Aim: find the biaxial strain in the (001) plane at which ZrTi3O8 (Pm) has a volume per atom of 17.11 Å³, within 0.02 Å³. The runs use PET-OMAD-S in UPET. Worth bearing in mind that runs are limited to -2.4, -1.6, -0.8 and 0 %.

First run at 0 %: 17.46 Å³. Current result too high. Physically, stretching a crystal usually gives it more volume. That points towards -0.8 %, which returns 17.36 Å³. By a linear estimate the target sits at about -2.80 %, so the next run is at the nearest available setting, -2.4 %. Result: 17.11 Å³. Inside the tolerance, so no further runs are needed. Three runs in all.

For the record, every run described above, oldest first:

```
strain (%)  volume per atom (Å³)
0                          17.46
-0.8                       17.36
-2.4                       17.11
```